Which of the crystals that contain carbon has the wanted refractive index

The question is which of 9 crystals that contain carbon has a refractive index of 3.110, within 0.050. The refractive index is calculated with PBEsol in VASP, one candidate at a time. The following table gives, for each candidate, the minimum direct gap obtained in earlier calculations.

| candidate | minimum direct gap (eV) |
|---|---|
| CO2 (C2/c) | 7.1 |
| HfSi4C5 (I-4) | 1.9 |
| CuCSN (R3m) | 2.4 |
| ZnSiCS (P3m1) | 2.2 |
| MgCN2 (I-42d) | 4.3 |
| CsLuC2O6 (C2/c) | 4.6 |
| Si5PbC6 (P31m) | 2.5 |
| ZrCO4 (I4_1/amd) | 4.5 |
| Al5C3N (P6_3/mmc) | 2.1 |

The choice is guided by earlier results for crystals that contain carbon, in which the refractive index mostly falls as the minimum direct gap rises. Starting with Si5PbC6, the calculation gives 2.915. To bring the result up, a crystal with a smaller minimum direct gap is needed, and HfSi4C5, with a minimum direct gap of 1.9 eV, gives 3.097. With this the result falls inside the tolerance, which identifies the crystal that was looked for.